Screening crystals of space group Pbca for a target mean nearest-neighbour distance

We look among 14 crystals of space group Pbca for one with a mean nearest-neighbour distance of 2.19 Å, within 0.04 Å. The candidates are calculated one after the other with PBEsol, using VASP. The candidates, with their known mean atomic mass, are listed in the following table.

| candidate | mean atomic mass (u) |
|---|---|
| ZnBi | 137.2 |
| VO2 | 27.6 |
| SnSe2 | 92.2 |
| NbO2 | 41.6 |
| SiO2 | 20.0 |
| NiP | 44.8 |
| WO2 | 71.9 |
| CdAs | 93.7 |
| ZnAs | 70.2 |
| HgSb | 161.2 |
| ZnSb | 93.6 |
| ZnSn | 92.0 |
| CdSb | 117.1 |
| CoSbS | 70.9 |

Within crystals of space group Pbca, earlier calculations suggest that a higher mean atomic mass usually comes with a larger mean nearest-neighbour distance. That tendency guides which candidate is tried next. For the first candidate, ZnSb, the mean nearest-neighbour distance comes out at 2.64 Å. That is too high, so the next candidate is a crystal with a lower mean atomic mass: NbO2, whose mean atomic mass is 41.6 u. It gives 1.97 Å. Assuming a straight line through the last two results gives an estimated mean atomic mass of 58.7 u. Of the candidates still open, ZnAs, with 70.2 u, is closest. It gives 2.45 Å. The last two results, taken on a straight line, point to a mean atomic mass of about 54.7 u. We therefore take NiP, whose mean atomic mass of 44.8 u is nearest, and obtain 2.22 Å. Since this agrees with 2.19 Å, the crystal sought has been found, after four runs.